Looking through crystals of space group Amm2 for a suitable effective hole mass

Using VASP with r2SCAN, the effective hole mass is calculated for one candidate at a time, to find which of 10 crystals of space group Amm2 has a value of 0.838 mₑ, within 0.020 mₑ. For the relaxation of the crystal structures, PBE was used, a different method from the one behind these values.

For each candidate, the minimum direct gap has been calculated before, and the values are given in the table below.

```
candidate  minimum direct gap (eV)
KScSn2O6                      2.30
HfGeO3                        3.37
Zn3CdTe4                      1.34
ZrGeO3                        3.35
Zn3CdSe4                      1.36
ScTaPb2O6                     3.33
NaLaHf2S6                     1.77
Ga3AlAs4                      0.84
Zn3CdS4                       2.09
Zn3CdO4                       0.63
```

Earlier results for crystals of space group Amm2 show that those with a larger minimum direct gap mostly also have a larger effective hole mass. This was used to guide the choice of candidates.

1. For the first candidate, NaLaHf2S6, the calculated effective hole mass is 0.739 mₑ.
2. This is too low, so the next candidate has a larger minimum direct gap: Zn3CdS4, with 2.09 eV. It gives 0.413 mₑ.
3. Here the rule of thumb fails, because the result for Zn3CdS4 moved away from the target. The minimum direct gap alone does not decide the outcome, so the search continues. Since the result is below the target, a crystal with a larger minimum direct gap is chosen next. This is ScTaPb2O6, whose minimum direct gap is 3.33 eV, and it gives 0.645 mₑ.
4. Since the result is below the target, a crystal with a larger minimum direct gap is chosen next. This is HfGeO3, whose minimum direct gap is 3.37 eV, and it gives 0.831 mₑ.

This result is close enough to the target of 0.838 mₑ, so the search ends with this crystal after four runs.